Among 9 crystals of space group Pmn2_1 that contain selenium, a shear modulus of 69.95 GPa (tolerance 2.00 GPa) is sought. Each candidate is calculated in turn with PET-MAD-S 1.6 using UPET. From earlier calculations, the mean nearest-neighbour distance values are as follows.

| candidate | mean nearest-neighbour distance (Å) |
|---|---|
| Al2SeS | 2.37 |
| IrTeSe | 2.58 |
| Mg2GaAgSe2S2 | 2.39 |
| InCuSe2 | 2.46 |
| Mg2GaAgSe4 | 2.48 |
| Ag3AsSe4 | 2.46 |
| Ag3PSe4 | 2.37 |
| MoTeSe | 2.57 |
| OsTeSe | 2.56 |

Among crystals of space group Pmn2_1 that contain selenium, a larger mean nearest-neighbour distance mostly goes with a higher shear modulus, according to earlier results. The search uses this.

The search starts with Mg2GaAgSe4, which gives 17.52 GPa.

This is too low, so the next candidate has a larger mean nearest-neighbour distance: MoTeSe, with 2.57 Å. It gives 69.19 GPa.

The target value 69.95 GPa is met by this crystal, and the search stops.